### CsRbSr2I6 (P4/mmm): pressure required for a given band gap

Question: at which pressure does the band gap of CsRbSr2I6 (P4/mmm) reach 3.61 eV, within 0.01 eV? Answered by calculations with PBE+D3(BJ) in CP2K. Structures: relaxed with PBEsol before these calculations. Given: calculations can be carried out at 0, 1, 2 and 4 GPa and at no intermediate or further setting.

First run, at 0 GPa: 3.55 eV. The starting setting was at one end of the range, and it fell short. Hence only settings on the opposite side are left, and 2 GPa is tried next, giving 3.66 eV.

The linear estimate is about 1.1 GPa, and the nearest setting available is 1 GPa. It gives 3.61 eV. The target is 3.61 eV, and this result is within the tolerance. Total: three runs.